This search targets an ionisation energy of 4.89 eV (within 0.01 eV) for AlTe (single layer), varying the share of Al replaced by Ga. All runs use PBEsol in GPAW. Runs can be performed at 0, 25, 50, 75 and 100 %, but not at any intermediate setting.

At 75 %, the first result is 4.98 eV. This is too high, and one run does not show which way to go, so we try 100 %, which gives 4.99 eV. Since the value moved away from the target, we turn to 50 %, which yields 4.97 eV. We moved in the right direction but fell short, and try 0 % next. It gives 4.84 eV. A linear estimate from the last two results points to about 19 %, so we run at 25 % and obtain 4.89 eV. The result falls within the tolerance, and no further runs are needed.